Searching crystals that contain nickel for a given density of states near the Fermi level

Using r2SCAN in GPAW 26.7.0, I calculate the density of states near the Fermi level of one candidate at a time until one of 16 crystals that contain nickel reaches 0.819 states/eV per atom, within 0.040 states/eV per atom. The following table lists the mean nearest-neighbour distance for every candidate, as known from earlier calculations.

```
candidate              mean nearest-neighbour distance (Å)
Al3NiRh2 (P-3m1)                                      2.54
NiPtSi2 (Pmn2_1)                                      2.35
AlNiCu (half-Heusler)                                 2.39
Al3Ni2Ag (P2/m)                                       2.47
Hf2Ni (I4/mcm)                                        2.69
NiPtGe2 (Pmc2_1)                                      2.40
Ni3IrSi3Ge (Pm)                                       2.31
TiAl6Ni (C2/m)                                        2.62
NiW2 (fluorite)                                       2.49
LiGa2Ni (Heusler)                                     2.53
LaNiO3 (R-3c)                                         2.04
ScNi2 (cubic Laves)                                   2.56
Sc3NiC4 (Immm)                                        1.87
Zn3Ni3Ge2 (Pmm2)                                      2.49
NiRu2 (CdI2 type)                                     2.60
NiIr3Si3Ge (Pm)                                       2.40
```

I choose the next candidate using a trend from earlier results: in crystals that contain nickel, a larger mean nearest-neighbour distance mostly comes with a higher density of states near the Fermi level. My first calculation is for LaNiO3, and it gives 0.298 states/eV per atom. To bring the value up, I go to a crystal with a larger mean nearest-neighbour distance: NiPtSi2 (2.35 Å). It gives 0.268 states/eV per atom. Contrary to the rule of thumb, NiPtSi2 takes the value further from the target. Evidently the mean nearest-neighbour distance does not decide everything, and I continue. Since the value is too low, I choose a crystal with a larger mean nearest-neighbour distance, namely TiAl6Ni at 2.62 Å. Its result is 0.375 states/eV per atom. The value falls short of the target, so I move to Hf2Ni, whose mean nearest-neighbour distance of 2.69 Å is larger. The calculation gives 0.806 states/eV per atom. This is the crystal I was looking for, so the search ends here.